Finding a crystal among crystals that contain phosphorus that has the wanted effective electron mass

Which of these 12 crystals that contain phosphorus has an effective electron mass of 0.358 mₑ, within 0.030 mₑ? The effective electron mass is calculated with PBEsol in GPAW, one candidate at a time. Here is the minimum direct gap for each candidate, taken from earlier calculations.

| candidate | structure | minimum direct gap (eV) |
|---|---|---|
| Ga4As3P | Pc | 0.8 |
| Li3PS4 | I-42m | 2.8 |
| ZnSnP2 | I-42d | 0.8 |
| AlGeP | P3m1 | 1.0 |
| KPO3 | R3m | 3.3 |
| SiGeP2O | Cc | 1.2 |
| RbSrInP2 | P-4m2 | 0.6 |
| Al2In4As3P3 | Pmm2 | 0.7 |
| Al6Sb3AsP2 | Cm | 0.4 |
| Cs2Ni3P2I2 | Fmm2 | 1.4 |
| BaGeP2O8 | C2/m | 4.5 |
| BP | zinc blende | 3.4 |

Earlier results for crystals that contain phosphorus show that those with a larger minimum direct gap mostly have a larger effective electron mass. This helps decide which candidate to try next. Starting with ZnSnP2, we get 0.068 mₑ. Since that is too low, we pick Cs2Ni3P2I2, whose minimum direct gap is larger at 1.4 eV. Its result is 0.765 mₑ. A linear estimate from the last two results points to a minimum direct gap of about 1.0 eV. The closest remaining candidate is AlGeP, at 1.0 eV, and it gives 0.340 mₑ. This crystal is the one we were after, and the search ends.